Finding a crystal with a given elastic constant C33 among crystals of space group P-3m1 that contain nitrogen

Which of 8 crystals of space group P-3m1 that contain nitrogen has an elastic constant C33 of 505.7 GPa, within 8.0 GPa? We calculate the elastic constant C33 for one candidate at a time, with LDA in SIESTA.

Earlier work gives us the formation energy for all candidates. The table collects them.

<table>
<tr><th>candidate</th><th>formation energy (eV/atom)</th></tr>
<tr><td>TaVN2</td><td>-1.659</td></tr>
<tr><td>Sc2AlN3</td><td>-2.276</td></tr>
<tr><td>HfMoN2</td><td>-1.525</td></tr>
<tr><td>VWN2</td><td>-1.355</td></tr>
<tr><td>TiVN2</td><td>-1.921</td></tr>
<tr><td>ZrMoN2</td><td>-1.471</td></tr>
<tr><td>NbVN2</td><td>-1.669</td></tr>
<tr><td>TiMoN2</td><td>-1.668</td></tr>
</table>

Among crystals of space group P-3m1 that contain nitrogen, a higher formation energy mostly goes with a higher elastic constant C33, as earlier results show. This guides our next pick.

1. The search begins with HfMoN2, at an elastic constant C33 of 781.8 GPa.
2. We need a lower value, so we move to a lower formation energy. Sc2AlN3 has -2.276 eV/atom and gives 504.4 GPa.

This crystal fits the target of 505.7 GPa. We end the search here.